**Picking one crystal from crystals of space group P3m1 by its density**

Target: a density of 7.28 g/cm³, within 0.08 g/cm³, among 13 crystals of space group P3m1. Calculations run one candidate at a time, with optB88-vdW in CP2K 2026.2.

For guidance, the known mean atomic mass of all candidates:

| candidate | mean atomic mass (u) |
|---|---|
| NbWSeS3 | 75.32 |
| Mo4TeSe4S3 | 76.96 |
| MoSnTeSe3 | 96.53 |
| HgCdSe2 | 117.74 |
| Si3Ge5Sn3C | 67.96 |
| TiNbSeS3 | 52.65 |
| Zr4Ge3Sn | 87.69 |
| Mo2SeS3 | 61.18 |
| Zr2Te3Se | 107.37 |
| Hg6Te3Se2S | 148.03 |
| NbWSe2S2 | 83.13 |
| HfSeS | 96.51 |
| GeSnSe2S2 | 68.90 |

For crystals of space group P3m1, earlier calculations found a higher density mostly where the mean atomic mass is higher. The next candidate is picked on that basis.

A first calculation for Zr4Ge3Sn gives 6.44 g/cm³. Since the value is too low, Zr2Te3Se is tried next for its higher mean atomic mass of 107.37 u. It gives 5.81 g/cm³. The result for Zr2Te3Se moved away from the target, against the rule of thumb, so the mean atomic mass is not all that counts. The search goes on. To raise the result, the next crystal has a higher mean atomic mass: Hg6Te3Se2S, at 148.03 u. Its calculation gives 7.31 g/cm³. This is the crystal sought, and the search ends.